## Crystals that contain hydrogen screened for a target minimum direct gap

The question is this. Which of 8 crystals that contain hydrogen has a minimum direct gap of 2.900 eV, within 0.200 eV? The minimum direct gap is calculated for one candidate at a time, with r2SCANh in VASP 6.6.1. A prior relaxation with PBEsol provided the crystal structures.

We already know the mean atomic mass of all candidates. It is listed below.

| candidate | structure | mean atomic mass (u) |
|---|---|---|
| KAgB2H8 | P3m1 | 14.72 |
| LiHF2 | R-3m | 11.49 |
| CaH2 | fluorite | 14.03 |
| AgHF2 | R-3m | 36.72 |
| NaAgB2H8 | P3m1 | 13.38 |
| TeH2O3 | P1 | 29.60 |
| NaHF2 | R-3m | 15.50 |
| CuAgB2H8 | P3m1 | 16.76 |

Earlier results for crystals that contain hydrogen show a pattern. Those with a higher mean atomic mass mostly have a smaller minimum direct gap. This guides the choice of candidates.

The search starts with NaHF2, which gives 8.798 eV. The value is too high. A higher mean atomic mass is called for, so AgHF2 comes next (36.72 u). The result is 2.922 eV. This is the crystal we were looking for.